This section searches for the biaxial strain in the (100) plane that gives Ba3In2O6 (I4/mmm) a mean nearest-neighbour distance of 2.252 Å, with a tolerance of 0.001 Å. All runs use CHGNet 0.3.0+D3(BJ), as implemented in the chgnet package. The available settings are limited to -2.4, -1.6, -0.8 and 0 %.

The search begins at -0.8 %, with a result of 2.258 Å.

Given that stretching a crystal usually moves its atoms apart and that the present value is too high, the next run uses -2.4 %. Its result is 2.245 Å.

A straight line through the last two runs reaches the target at about -1.54 %. The nearest available setting is -1.6 %, which gives 2.252 Å.

With 2.252 Å at -1.6 %, the target of 2.252 Å is met after three runs.